Adjusting the biaxial strain in the (100) plane to set the mean nearest-neighbour distance of V3CrO8 (C2/m)

Using VASP 6.6.1 with PBE, we search for the biaxial strain in the (100) plane at which the mean nearest-neighbour distance of V3CrO8 (C2/m) comes to 1.9273 Å within 0.0010 Å. We can run calculations at -1.5, 0, +1.5 and +3 %, and at no other settings.

A first calculation at 0 % yields 1.9079 Å. So far the value is too low. Since stretching a crystal usually moves its atoms apart, the next run moves to the side that this points to, with +1.5 %, and gives 1.9169 Å. From a linear estimate based on the last two runs, the target lies at about +3.2 %. Running at +3 %, the nearest available setting, yields 1.9268 Å. With the result inside the tolerance around the target of 1.9273 Å, the search is complete.